We run UPET with PET-OMat-S at several values of the biaxial strain in the (0001) plane until the mean nearest-neighbour distance of YScB2O6 (R-3) lies within 0.0007 Å of 1.5600 Å. The setup permits runs at 0, +1, +2 and +3 %. No intermediate or further settings enter the calculation.

Starting at +2 %, we find 1.5643 Å. So far the value is too high. We know that stretching a crystal usually moves its atoms apart. The next run therefore uses 0 % and returns 1.5549 Å.

A straight line through the two latest runs points to about +1.1 %. The closest available setting, +1 %, returns 1.5595 Å. This is close enough to the target of 1.5600 Å, and the protocol ends after three runs.